### Matching a target band gap within a set of crystals that contain lanthanum

We calculate the band gap of 13 crystals that contain lanthanum one by one with PBE in CP2K until one reaches 2.852 eV within 0.100 eV. We use crystal structures that were relaxed beforehand with r2SCAN.

For all candidates, the mean atomic mass is known in advance, as the following table shows.

\begin{tabular}{lrr}
\hline
candidate & structure & mean atomic mass (u) \\
\hline
LaYO3 & P-3m1 & 55.2 \\
CaLa2TiO6 & R-3 & 46.2 \\
La2TiPbO6 & P4/mmm & 62.9 \\
La4Rh3 & I-43d & 123.5 \\
La2GePbO6 & P4/mmm & 65.4 \\
LaMgAlO4 & I4mm & 36.3 \\
LaCuPt4 & Cmmm & 163.8 \\
La4Mg3InAg8 & Pm-3m & 100.4 \\
La9Pd5Pt & P1 & 131.8 \\
NaLaHf2O6 & Amm2 & 61.5 \\
NaLaHf2O6 & I-42m & 61.5 \\
La3NbO7 & Cmcm & 56.5 \\
La3AgGeS7 & P6\_3 & 68.5 \\
\hline
\end{tabular}

For crystals that contain lanthanum, earlier results link a higher mean atomic mass to a mostly smaller band gap, and the search relies on this link.

The first candidate is CaLa2TiO6, and its band gap comes out as 3.283 eV.

The value exceeds the target, so we move to LaYO3, whose mean atomic mass of 55.2 u is higher. It gives 3.727 eV.

The result for LaYO3 moves away from the target, against the rule of thumb, so the mean atomic mass does not decide the matter on its own. We continue with La2GePbO6, whose mean atomic mass is higher at 65.4 u, because the last result is too high. This yields 0.000 eV.

The last two results, joined by a straight line, point to a mean atomic mass of about 57.6 u. Among the candidates left, La3NbO7 with 56.5 u is nearest, and its result is 2.919 eV.

The value lies within the tolerance, so this is the crystal in question and no further candidates need checking.